Calculations with PBEsol in GPAW were used to find which of 14 crystals that contain silver has a minimum direct gap of 1.77 eV, within 0.07 eV. We calculated one candidate at a time. The crystal structures had been relaxed beforehand with a different method, r2SCAN. Each candidate is listed below with its known mean atomic mass.

```
candidate	structure	mean atomic mass (u)
Ag3AsS4	I-42m	65.8
AgI	zinc blende	117.4
YAgO2	R-3m	57.2
BeAg2SnSe4	I-4	82.4
ScTi2AgO6	I-42m	34.5
Ag2CO3	P2_1/m	46.0
AgGaS2	I-42d	60.4
Ti2InAgO6	I-42m	41.4
ScAgS2	P3m1	54.2
LiTa2AgO6	R3	57.3
ScTlAg2S4	I-4	74.2
Zn2GaAgSe4	I-42m	78.0
AgGaS2	P-4m2	60.4
Ag3AsS3	R3c	70.7
```

The search is guided by a trend seen in earlier results for crystals that contain silver. In these, a higher mean atomic mass is mostly accompanied by a smaller minimum direct gap.

1. Zn2GaAgSe4 was calculated first and gave a minimum direct gap of 0.66 eV.
2. The last result fell short of the target. We therefore moved to a lower mean atomic mass and calculated Ag2CO3 (46.0 u), obtaining 1.13 eV.
3. The value was too low. The next candidate, ScTi2AgO6, has a lower mean atomic mass of 34.5 u, and it gave 1.73 eV.

The target was reached with ScTi2AgO6, at 1.73 eV.